The aim was to find the biaxial strain in the (0001) plane at which the volume per atom of NbMoTeSe3 (P3m1) reached 21.805 Å³ within 0.050 Å³. This was determined from LDA calculations in SIESTA 5.4.2. The grid of settings comprised -1.6, -0.8, 0, +0.8 and +1.6 % only.

Starting at 0 %, we obtained 21.514 Å³. The run so far had given a value that was too low. The next setting, +1.6 %, was taken on the side indicated because stretching a crystal usually gives it more volume. It yielded 22.035 Å³. According to a linear estimate based on the last two runs, the target lay at about +0.89 %. The next run was therefore made at +0.8 %, giving 21.771 Å³. The value was within the tolerance, and the search was complete after three runs.